Calculations (HSE06+BSE, VASP) are used to find at which pressure the exciton binding energy of S (R-3) equals 0.46 eV, to within 0.03 eV. Geometries: relaxed earlier with HSE06+D3. Calculations can be carried out at 0, 0.5, 1 and 2 GPa and at no other settings.

The search begins at 0 GPa, which gives 1.06 eV. With the first value too high and the first setting already at the edge of the range, all remaining candidates lie on one side. The run at 0.5 GPa followed, giving 0.82 eV. By a straight line through the two latest results, the target lies at about 1.25 GPa. The run at 1 GPa, nearest to it, gives 0.67 eV. The linear estimate is about 1.70 GPa. Nearest setting: 2 GPa. Result: 0.48 eV. This meets the target of 0.46 eV within the tolerance. No further runs were made.